At which biaxial strain in the (110) plane does the volume per atom of Te (Pm-3m) reach 30.89 Å³, within 0.02 Å³? MS2 calculations in GPAW answer this. Calculations are available only at -1.5, -0.75, 0, +0.75 and +1.5 %.

Starting at +1.5 %, the run gives 30.94 Å³. The current result is too high, and stretching a crystal usually gives it more volume. The search therefore moves to +0.75 %. This gives 30.90 Å³. This is within the tolerance of the target, and the search ends after two runs.